### The minimum direct gap of Mo2Se3S (single layer) as a function of strain along the line at right angles to a shortest lattice vector under uniaxial stress: locating a target value

We look for the strain along the line at right angles to a shortest lattice vector under uniaxial stress that brings the minimum direct gap of Mo2Se3S (single layer) to 2.045 eV, allowing a tolerance of 0.006 eV. The calculations use HSEsol in VASP. Before these calculations, the structures were relaxed using PBEsol, which is not the method used for the values here. Calculations are available only at -1, 0, +1 and +2 %, so the answer has to be one of these settings.

Starting at 0 %, we find 2.141 eV. The value is above the target. With only one point we cannot tell the direction, so we try +2 % as well, which gives 2.045 eV. That is close enough to 2.045 eV, and the search stops after two runs.